At which strain along the line at right angles to a shortest lattice vector under uniaxial stress does the minimum optical phonon frequency of NbS2 (single layer) equal 209 cm⁻¹, within 1 cm⁻¹? Calculations with WC in SIESTA 5.4.2 settle it. Settings are fixed in advance. They are -1, 0, +1 and +2 %, and runs are possible at these only.

The first run is at 0 %. It gives 217 cm⁻¹. The value is above the target. One run does not show which way to go. So a second run is made at +1 %, giving 213 cm⁻¹.

The last two runs define a straight line. It meets the target near +2.0 %. The run is made at +2 %, the nearest setting, and gives 208 cm⁻¹. This is within the tolerance. The search ends.